### Change in volume per atom across tungsten-doped crystals that contain molybdenum: search for a target value

Among 8 tungsten-doped crystals that contain molybdenum, we look for one whose change in volume per atom equals -1.139 %, within 0.050 %, calculating one candidate after another with PBE in VASP 6.6.1. For each candidate, earlier calculations supply the distance to the site's neighbours, shown in the table that follows.

| candidate | crystal structure | defect | mean distance to neighbours (Å) |
|---|---|---|---|
| Zr4MoC5 | R-3m | W-doped, cell of 30 atoms | 2.240 |
| ScTaMo4 | F-43m | W-doped, cell of 24 atoms | 3.129 |
| Li2HfMoO6 | R3 | W-doped, cell of 40 atoms | 1.942 |
| NbMoCN | R3m | W-doped, cell of 28 atoms | 2.096 |
| TiNb2MoN4 | P-3m1 | W-doped, cell of 32 atoms | 2.160 |
| MoN | P6_3mc | W-doped, cell of 32 atoms | 2.170 |
| ZrHfMo4 | F-43m | W-doped, cell of 24 atoms | 3.154 |
| SrMoO4 | I4_1/a | W-doped, cell of 24 atoms | 1.806 |

The choice follows a trend in earlier results for tungsten-doped crystals that contain molybdenum: where the distance to the site's neighbours is larger, the change in volume per atom is mostly smaller.

1. The search begins with W-doped SrMoO4. Its change in volume per atom comes out at 0.162 %.
2. To bring the result down toward the target, we choose a larger distance to the site's neighbours: W-doped ScTaMo4 with 3.129 Å, giving -0.587 %.
3. Too high, so we turn to W-doped ZrHfMo4, whose distance to the site's neighbours of 3.154 Å is larger. It gives -1.146 %.

This crystal matches the target of -1.139 %, so no further candidate is needed.